# Step by step: choosing the biaxial strain in the (0001) plane for a wanted in-plane stress in LaPd5 (P6/mmm)

The task: find the biaxial strain in the (0001) plane at which LaPd5 (P6/mmm) has an in-plane stress of 4.65 GPa, give or take 0.50 GPa. Calculations with PET-MAD-S 1.6, run in UPET 0.3.1, will answer it. Keep in mind that runs can only be done at the following settings: -3, -1.5, +1.5 and +3 %.

Starting at -1.5 %, the result is -3.65 GPa. So far the value is too low. Since more stretching needs more tensile stress, the next setting should lie on the side this points to, so we try +3 %. It gives 5.86 GPa.

The target lies between the results at -1.5 % and +3 %, so the next run is at +1.5 %, between the two. It gives 3.15 GPa. The search ends without a match. The target of 4.65 GPa lies between the results for +1.5 % and +3 %, which are neighbouring settings, but neither result is within the tolerance. The closer one is +3 %, with 5.86 GPa. A straight line between the two results reaches the target at about +2.3 %.

All of the runs discussed so far are collected in the following table, from first to last.

```
strain (%)  in-plane stress (GPa)
-1.5                        -3.65
3                            5.86
1.5                          3.15
```